### Searching crystals that contain gallium for a target effective electron mass

Target: an effective electron mass of 0.326 mₑ, within 0.020 mₑ, among 13 crystals that contain gallium. Candidates were calculated one by one with PBE in CP2K 2026.2. The geometries used here come from an earlier relaxation with PBEsol. Previous calculations provide the minimum direct gap for every candidate, listed below.

| candidate | structure | minimum direct gap (eV) |
|---|---|---|
| Ga3InB2P6 | P-4m2 | 0.422 |
| AlGa7As5P3 | Cm | 0.942 |
| ScGaB2N4 | P-42m | 2.583 |
| AlGaCu2O4 | P-3m1 | 2.228 |
| AlGaCu2O4 | Pnnm | 1.320 |
| Sc2AlGaN4 | P3m1 | 2.678 |
| Sc2Ga2InN5 | R-3m | 2.199 |
| CaGaTlN2 | Cm | 0.673 |
| AlGaInSb3 | Cm | 0.347 |
| ScAlGaInO6 | R3 | 3.453 |
| Ga5As2P3 | R3m | 1.041 |
| Ga7As3P4 | Cm | 1.176 |
| Al2Ga3InN6 | P31m | 2.173 |

Earlier results for crystals that contain gallium suggest that the effective electron mass is mostly larger where the minimum direct gap is larger, and the search uses this as a guide.

First up is AlGa7As5P3: its effective electron mass comes out at 0.080 mₑ.

Too low. A larger minimum direct gap should help, so Al2Ga3InN6 (2.173 eV) comes next, giving 0.213 mₑ.

Linearly, the target should lie at a minimum direct gap of about 3.219 eV. The nearest remaining crystal is ScAlGaInO6 (3.453 eV), which gives 0.341 mₑ.

That identifies the crystal sought, and no further candidates are needed.